The task is to find the biaxial strain in the (001) plane at which Cu3Au (Cu3Au type) has a density of 12.408 g/cm³, within 0.010 g/cm³. Each trial is a PBEsol calculation in VASP. The settings at which a run can be made are 0, +1.2, +2.4 and +3.6 %, and none besides.

A first calculation at +3.6 % yields 12.350 g/cm³.

It is known that stretching a crystal usually lowers its density. With the present result too low, that points us towards +2.4 %, and the calculation there gives 12.412 g/cm³.

We are within the tolerance, so the search is complete.

To hit 12.408 g/cm³ exactly, interpolation between the runs points to a setting of about +2.48 %.